## Matching a wanted electron affinity among films that contain lead

Which of 12 films that contain lead has an electron affinity of 2.0 eV, within 0.1 eV? I calculated the electron affinity with PBEsol in Quantum ESPRESSO, one candidate at a time. Earlier calculations already give the band gap of each candidate, and I have collected them in the table below.

```
candidate          crystal structure                    film  band gap (eV)
SnPbSe2(11-20)                  R-3m                   4.3 Å           1.22
Sn2Pb3Te3Se2(010)               Imm2                   6.3 Å           0.67
Pb5Te4Se(11-20)                 R-3m                   9.0 Å           0.83
Pb2SeS(100)                   Pmn2_1                   6.4 Å           0.52
Pb2TeS(11-20)                   P3m1                   8.6 Å           0.60
PbF2(001)                          –  8 Å, Pb at the surface           4.39
Pb5Se4S(110)                  I4/mmm                   9.1 Å           0.67
PbCl2(100)                      Pnma                  11.3 Å           2.87
CaPbF4(010)                   P2_1/m                   5.6 Å           4.61
Sn4PbSe5(110)                 I4/mmm                   6.0 Å           0.55
SnPb4TeS4(11-20)                 R3m                   4.2 Å           1.40
CdPbSeS(11-20)                   R3m                   8.2 Å           1.21
```

For films that contain lead, earlier results show a clear tendency: a larger band gap mostly comes with a smaller electron affinity. I let this guide the choice.

I started with SnPb4TeS4(11-20), which gives 3.2 eV. The result is above the target, so I picked PbF2(001), whose band gap is larger at 4.39 eV. It gives 2.1 eV. This is the crystal I was looking for, and the search ends after two runs.